Finding the pressure that gives Sm2TiAlO6 (P4/mmm) a chosen density

At which pressure does the density of Sm2TiAlO6 (P4/mmm) reach 7.02 g/cm³, within 0.01 g/cm³? This is answered by calculations with PBE in VASP 6.6.1. We can perform runs at 0, 1.5, 3 and 4.5 GPa, but at no other settings.

At 0 GPa, the starting point, the calculation gives 6.85 g/cm³. So far the result is too low. It is known that pressure raises the density. The search therefore continues with 1.5 GPa, and the calculation returns 6.90 g/cm³. A straight line through the last two runs reaches the target at about 5.1 GPa. The nearest available setting is 4.5 GPa, which gives 7.01 g/cm³. That is within the tolerance, and no further run is needed.